# Effective hole mass among crystals that contain aluminium

We calculate the effective hole mass of 12 crystals that contain aluminium one after the other with LDA in the unnamed code, until a value lies within 0.04 mₑ of 0.46 mₑ.

The table below lists the minimum direct gap of every candidate, taken from earlier calculations.

| candidate | minimum direct gap (eV) |
|---|---|
| ScAlO3 (R3c) | 4.87 |
| GaAlSb2 (Cm) | 0.40 |
| AlB3As4 (P-6m2) | 0.49 |
| Al6Sb3As2P (P3m1) | 0.46 |
| AlB3N4 (P-6m2) | 2.95 |
| MgZrAl2O6 (R32) | 3.85 |
| ScAlO3 (R-3c) | 4.03 |
| MgHfAl2O6 (R32) | 3.89 |
| YSc2Al2N5 (Imm2) | 0.80 |
| LaAlSnPbO6 (F-43m) | 3.40 |
| SrAl2SnO6 (I-42m) | 1.03 |
| AlB3P4 (P-6m2) | 0.55 |

Within crystals that contain aluminium, earlier results link a larger minimum direct gap to a larger effective hole mass in most cases. Candidates are chosen with this in mind.

The first candidate is ScAlO3 (R3c), with an effective hole mass of 1.10 mₑ. Above target, so the search moves to SrAl2SnO6, with a smaller minimum direct gap (1.03 eV), and obtains 1.16 mₑ. Contrary to the rule of thumb, SrAl2SnO6 lies further from the target than the previous candidate. The minimum direct gap evidently does not decide the outcome alone, and the search goes on. To bring the value down, GaAlSb2 is chosen for its smaller minimum direct gap of 0.40 eV. It yields 0.12 mₑ. A linear estimate from the last two results points to a minimum direct gap near 0.61 eV. The closest remaining candidate is AlB3P4, at 0.55 eV, with 0.54 mₑ. Since the value is above the target, the next candidate has a smaller minimum direct gap: Al6Sb3As2P at 0.46 eV, giving 0.26 mₑ. Below target, so the search moves to AlB3As4, with a larger minimum direct gap (0.49 eV), and obtains 0.48 mₑ. This crystal fits the requirement within the tolerance, which completes the search after six runs.